**Setting the volume per atom of AlSb (wurtzite) by biaxial strain in the (0001) plane**

For AlSb (wurtzite), we look for the biaxial strain in the (0001) plane that brings the volume per atom to 31.332 Å³, to within 0.100 Å³, using PBE calculations in VASP. The available settings are limited to -2.4, -1.2, 0, +1.2 and +2.4 %.

First up is 0 %, giving 30.239 Å³. So far the result is too low, and stretching a crystal usually gives it more volume. That points to +2.4 %, and the run there gives 31.392 Å³. This is close enough to 31.332 Å³, and the search ends. To hit 31.332 Å³ exactly, interpolation between the runs suggests about +2.28 %.